For Ga6In2Se5S3 (P3m1), the biaxial strain in the (0001) plane is sought at which the volume per atom equals 24.09 Å³ within a tolerance of 0.04 Å³. The calculations use PBE+D3(BJ) in Quantum ESPRESSO. At settings other than -2.25, -1.5, -0.75 and 0 %, no runs could be done.

The search begins at 0 %, where the result is 24.35 Å³. It is known that stretching a crystal usually gives it more volume. With the current value too high, the search therefore moves to -1.5 %, where the result is 23.82 Å³. By a linear estimate based on the last two runs, the target lies at about -0.74 %. The next run is therefore at -0.75 %, with the result 24.07 Å³. This lies within the tolerance, and the search ends after three runs.

The following table records each run in the sequence in which it was made.

```
strain (%)	volume per atom (Å³)
0	24.35
-1.5	23.82
-0.75	24.07
```